### Search for the biaxial strain in the (100) plane at which ZrO2 (Pca2_1) reaches a given effective hole mass

For ZrO2 (Pca2_1), the biaxial strain in the (100) plane is varied until the effective hole mass comes to 1.92 mₑ within 0.01 mₑ. Runs use the unnamed code with PBE. The available settings are 0, +1, +2 and +3 %. Runs at other settings are not possible.

The search starts at +1 % with a result of 1.88 mₑ. The result lies below the target, and a single run gives no direction. The run at +2 % gives 1.81 mₑ. A straight line through the last two runs reaches the target at about +0.4 %. The nearest available setting, 0 %, gives 1.91 mₑ. That is close enough to 1.92 mₑ, and no further runs are made.